## Finding a volume per atom match among crystals that contain hafnium

Search across 8 crystals that contain hafnium. Target volume per atom: 11.75 Å³ ± 0.20 Å³. Each candidate is run with PET-OMAD-S in UPET.

The table lists the known mean atomic mass of each candidate.

| candidate | mean atomic mass (u) |
|---|---|
| HfGeO4 (I4_1md) | 52.52 |
| HfZnO3 (R-3) | 58.37 |
| Hf3TiS4 (Fmm2) | 88.95 |
| ZrHf3Ga2 (Fmm2) | 127.69 |
| Zr3HfN4 (Pm-3m) | 63.52 |
| KHf2BiO6 (Amm2) | 70.11 |
| HfTi3O8 (P2) | 37.51 |
| HfTiSiGe (Pmm2) | 81.77 |

Earlier results on crystals that contain hafnium show a trend: where mean atomic mass is higher, volume per atom is mostly larger. Candidates are chosen with this in mind.

Hf3TiS4 is run first and gives 16.14 Å³. The result is above target, so HfGeO4, with a lower mean atomic mass of 52.52 u, is next. It gives 10.94 Å³. From a linear estimate, the target lies at a mean atomic mass of about 58.19 u. HfZnO3 has 58.37 u and yields 11.38 Å³. A straight line through the last two results puts the target at a mean atomic mass of about 63.29 u. Closest remaining: Zr3HfN4 (63.52 u), giving 11.67 Å³. Match found after four runs: this is the crystal that was sought.